## Finding the biaxial strain in the (010) plane that gives Mg3GeO4 (Cm) a chosen band gap

At which biaxial strain in the (010) plane does the band gap of Mg3GeO4 (Cm) reach 2.04 eV, to within 0.02 eV? Calculations with rev-vdW-DF2 in VASP are used to find out. Calculations can be run only at the following settings: -3, -1.5, 0, +1.5 and +3 %.

At 0 %, the starting point, the result is 2.09 eV.

The value is too high. A single run cannot tell us in which direction to move, so we try −1.5 % next, which gives 2.16 eV.

A linear estimate from the last two runs puts the target at roughly +1.1 %. We therefore run at +1.5 %, the closest available setting, and obtain 2.01 eV.

Since 0 % and +1.5 % are adjacent settings whose results lie on opposite sides of 2.04 eV, and neither is close enough, no setting satisfies the tolerance. The best available is +1.5 %, which gives 2.01 eV. Linear interpolation suggests the target would lie at about +0.9 %.